### Tuning the band gap of Si (P6_3/mmc) through the strain along [0001] under uniaxial stress

At which strain along [0001] under uniaxial stress does the band gap of Si (P6_3/mmc) reach 1.039 eV, to within 0.006 eV? Calculations with HSE06 in Quantum ESPRESSO answer the question. Before these calculations, the crystal structures were relaxed with r2SCAN. The available runs cover 0, +0.8, +1.6 and +2.4 % and nothing in between.

Starting from 0 %, the calculation gives 0.995 eV. With the first run at an extreme setting already falling short, the search can move in one direction only. It continues with +1.6 % and obtains 1.076 eV.

A linear estimate from the last two results points to about +0.87 %. We run the nearest available setting, +0.8 %, and get 1.036 eV. This lies close enough to the target to end the search.